Target: volume per atom of 13.34 Å³ ± 0.90 Å³ among 11 crystals that contain indium. Candidates are calculated one by one with SevenNet-l3i5 in SevenNet.

Known mean atomic mass of each candidate:

<table>
<tr><th>candidate</th><th>mean atomic mass (u)</th></tr>
<tr><td>InN (rock salt)</td><td>64.4</td></tr>
<tr><td>AlInSbP (Pmm2)</td><td>73.6</td></tr>
<tr><td>InSbTe3 (Cc)</td><td>123.9</td></tr>
<tr><td>AlGaIn2N4 (P-4m2)</td><td>47.8</td></tr>
<tr><td>AlInCdTe4 (I-4)</td><td>109.2</td></tr>
<tr><td>In3Ni2 (P-3m1)</td><td>92.4</td></tr>
<tr><td>AlGaIn2P4 (R3m)</td><td>56.3</td></tr>
<tr><td>In3As2P (Pmm2)</td><td>87.5</td></tr>
<tr><td>AlInBSb3 (Cm)</td><td>86.3</td></tr>
<tr><td>Al2InN3 (I-4m2)</td><td>35.1</td></tr>
<tr><td>Li3Mg2In2Ni (P-4m2)</td><td>44.7</td></tr>
</table>

Among crystals that contain indium, a higher mean atomic mass has mostly gone with a larger volume per atom in earlier results. The search uses this to pick candidates.

The search starts at InSbTe3, which gives a volume per atom of 38.55 Å³. Above target. Next is AlGaIn2N4, with a lower mean atomic mass of 47.8 u: 13.46 Å³. This crystal matches the target within the tolerance, which ends the search after two runs.